Adjusting the pressure to reach a set lattice parameter c in MoN (NiAs type)

We sought the pressure at which the lattice parameter c of MoN (NiAs type) reaches 5.637 Å to within 0.002 Å, using r2SCAN+rVV10 calculations in the unnamed code. Runs are available at 0, 2.5, 5, 7.5 and 10 GPa and at no other settings.

The first calculation, at 0 GPa, gave 5.669 Å. The value obtained so far was too high. Since pressure usually shortens the lattice parameters, the next run used 2.5 GPa, which gave 5.660 Å. From a linear estimate through the last two runs, the target should be reached at roughly 8.9 GPa. At 10 GPa, the closest accessible setting, the value was 5.636 Å. The result is within the tolerance, and no further runs were needed. In total the search took three runs.